The target is a mean nearest-neighbour distance of 2.0645 Å within 0.0200 Å. Candidates are 9 crystals of three elements, calculated successively with AM05 in VASP. For guidance, the mean atomic mass of each candidate is listed:

```
candidate              mean atomic mass (u)
HfTi2C3 (P-3m1)                          52
SrCd2As2 (P-3m1)                         92
AgSbSe2 (P3m1)                           97
Ti2AsC (R-3m)                            46
Rb2PtC2 (P-3m1)                          78
AlGaO3 (Cm)                              29
MnNiSb (half-Heusler)                    78
AlGa2Sb3 (I-4m2)                         89
Ga3In2P5 (R3m)                           59
```

Earlier results for crystals of three elements show that a higher mean atomic mass mostly goes with a larger mean nearest-neighbour distance, which guides the choice.

The calculation begins with MnNiSb and yields 2.5169 Å.

Too high. A lower mean atomic mass is needed, so Ti2AsC (mean atomic mass 46 u) is calculated, giving 2.2639 Å.

To lower the result, the next candidate has a lower mean atomic mass: AlGaO3 at 29 u, yielding 1.8269 Å.

The search ends without a match. The results so far and the guiding rule place the wanted mean atomic mass between 29 u and 46 u, but no untried candidate falls in this interval. The closest result is that of Ti2AsC, at 2.2639 Å.